Which of 12 crystals of space group Cm that contain nitrogen has a density of 5.430 g/cm³, within 0.300 g/cm³? We calculate the density for one candidate at a time with LDA in VASP 6.6.1.

The candidates and their known mean atomic mass are as follows.

| candidate | mean atomic mass (u) |
|---|---|
| TiWN | 81.90 |
| YSc3InN5 | 40.86 |
| Y3Ga2In3N8 | 53.92 |
| HfWN | 125.45 |
| Al2Ga3InN6 | 38.50 |
| InAlN2 | 42.45 |
| ZrHf2TiN4 | 69.01 |
| SiGeN2O | 28.95 |
| Ga2B3P3N2 | 29.28 |
| AlGaB3P3N2 | 25.01 |
| Al2InN3 | 35.13 |
| ZrWN | 96.36 |

Among crystals of space group Cm that contain nitrogen, earlier results indicate that the mean atomic mass and the density tend to rise together. This is used to guide the choice.

First up is SiGeN2O, which gives 3.811 g/cm³.

That is too low, so we turn to a crystal with a higher mean atomic mass: InAlN2, whose mean atomic mass is 42.45 u. It gives 5.626 g/cm³.

It therefore matches the target of 5.430 g/cm³, and the search is complete.